The question is which of 13 crystals that contain gallium has a volume per atom of 13.65 Å³, within 0.50 Å³. The volume per atom is calculated with SevenNet-0 in SevenNet 0.13.0, one candidate at a time.

The table below gives the known mean atomic mass of every candidate.

```
candidate	structure	mean atomic mass (u)
Nb3V3Ga2	R32	71.4
Y2GaInO6	P-6m2	45.8
Ga2TeS	Fmmm	74.8
NbGa10Mo	R-3	73.8
AlGaAsP	I2_12_12_1	50.7
Ga4NiCu4Au	P4mm	78.9
AlGaSbP	P3m1	62.4
GaIn2BiSe6	R3	98.2
AlGaIn6N8	Cm	56.1
Eu3GaO	Pm-3m	108.3
AlGaAsN	Pmm2	46.4
Ga3InSb2P2	Cm	78.7
Gd2GaAu2Sb	P-6m2	150.0
```

In earlier results for crystals that contain gallium, the mean atomic mass and the volume per atom mostly rise together, and this relation guided which candidate came next. For AlGaIn6N8, the first crystal calculated, the volume per atom is 14.77 Å³. The value being too high, the search turns to AlGaAsP, which has a lower mean atomic mass (50.7 u). Its calculated value is 22.17 Å³. The result for AlGaAsP moved away from the target, contrary to the rule of thumb, which shows that the mean atomic mass is not the only factor. Since the value exceeds the target, the next candidate is Y2GaInO6, whose mean atomic mass is lower at 45.8 u. Its result is 13.74 Å³. This crystal is therefore the one that was sought, and the search ended there.